We have 13 crystals of three elements. We want one with a maximum zone-centre phonon frequency without LO shift of 612.74 cm⁻¹, give or take 20.00 cm⁻¹. Each candidate is calculated in turn, using PET-OMat-S in UPET.

The table below lists the mean nearest-neighbour distance for each candidate. These values come from earlier calculations.

```
candidate  structure  mean nearest-neighbour distance (Å)
HfTa3C4       P4/mmm                               2.2431
CdCoO2        P4/mmm                               2.2904
ZrV3Si4           Pm                               2.4733
TiMoC           P3m1                               2.1159
Nb2AgRu3        R-3m                               2.7043
Nb2RuC      P6_3/mmc                               2.3411
NiCu2Ru           Cm                               2.5225
Ga5Sb4N         Imm2                               2.4116
HfGe2Sn          R3m                               2.6706
Ag2AuRu         Pmm2                               2.7386
AlNi2Ru      Heusler                               2.5244
WSiO4          F-43m                               1.6799
PdMoSi2         P2_1                               2.4860
```

We can use a trend seen in crystals of three elements. Those with a larger mean nearest-neighbour distance mostly have a lower maximum zone-centre phonon frequency without LO shift.

Our first calculation is for AlNi2Ru. It gives 281.42 cm⁻¹. Since the value is too low, a crystal with a smaller mean nearest-neighbour distance is chosen next. This is TiMoC, with 2.1159 Å, and it gives 682.69 cm⁻¹. Draw a straight line through the last two results. It puts the target at a mean nearest-neighbour distance of about 2.1871 Å. Of the candidates left, HfTa3C4 comes nearest, at 2.2431 Å. It gives 621.66 cm⁻¹. This crystal meets the target, 612.74 cm⁻¹, and we stop after three runs.